**Worked solution: matching the band gap of Si3GeO8 (Pmmm) by choice of strain along [100] under uniaxial stress**

Question: for which strain along [100] under uniaxial stress is the band gap of Si3GeO8 (Pmmm) equal to 3.722 eV, within 0.008 eV? I settle it with calculations at the LDA level in SIESTA 5.4.2. I took the crystal structures from earlier relaxations with r2SCAN. The settings available to me are 0, +0.5, +1 and +1.5 %, and nothing in between.

The first run, at 0 %, gives 3.818 eV. Starting from the extreme setting gave a value that is too high, so I move inward to +1 %. The result is 3.717 eV. I am now within the tolerance of the target and stop after two runs. For exactly 3.722 eV, interpolation between my runs gives about +0.950 %.